Selecting a crystal from the crystals of space group P1 by its transverse speed of sound

We sought which of 9 crystals of space group P1 has a transverse speed of sound of 1.5 km/s, within 0.1 km/s, calculating the transverse speed of sound one candidate at a time with PET-OMAD-S in UPET.

The mean atomic mass of each candidate, which was already known, is listed in the following table.

```
candidate,mean atomic mass (u)
Al3GaIn8P12,60
Ga7Sb3As3P,79
AlGaIn8As4P6,75
Cu3AgGe2S6,53
In2CdSnAs3P,90
Si4SnC,41
Zn4Cd6TeSe3S6,75
AlGa10SbP12,51
GePbBi2Te5,148
```

Since earlier results for crystals of space group P1 show that a higher mean atomic mass mostly goes with a lower transverse speed of sound, the candidates are chosen with this in mind.

The search starts with Cu3AgGe2S6, which yields a transverse speed of sound of 2.3 km/s.

The value lies above the target, and the next candidate, Ga7Sb3As3P, has a higher mean atomic mass of 79 u. It yields 2.5 km/s.

This result for Ga7Sb3As3P goes against the rule of thumb, moving away from the target, and so the mean atomic mass cannot be all that matters. With the result above the target, we turned to GePbBi2Te5, whose mean atomic mass of 148 u is higher, and found 1.5 km/s.

This crystal is therefore the one that was looked for, and the search ends after three runs.